You wanted to know which of the 8 crystals that contain oxygen has a density of 4.19 g/cm³, within 0.09 g/cm³. Since the density has to be calculated for one candidate at a time, I ran them one after another with SevenNet-l3i5+D3(BJ) in SevenNet. The mean atomic mass was known beforehand for all candidates, and I have listed it in the table below.

| candidate | mean atomic mass (u) |
|---|---|
| CO2 (P4_2/mnm) | 14.67 |
| Ba2HgB2O6 (R-3m) | 53.90 |
| YInH6O6 (P-6) | 21.84 |
| Ba2HfPbO6 (P4/mmm) | 75.63 |
| BaTiO3 (Amm2) | 46.64 |
| Ba2TiSnO6 (Fm-3m) | 53.72 |
| Ba2SrTi3O9 (Pmm2) | 43.32 |
| MgSnO2 (Imma) | 43.75 |

The choice was guided by earlier results for crystals that contain oxygen, where those with a higher mean atomic mass mostly also have a higher density. I started with Ba2TiSnO6, whose density came out at 6.55 g/cm³. Since the result was above the target, I moved to YInH6O6, with a lower mean atomic mass of 21.84 u, and got 4.20 g/cm³. This time the result was 4.20 g/cm³ for YInH6O6, close enough to 4.19 g/cm³, and two runs had been enough.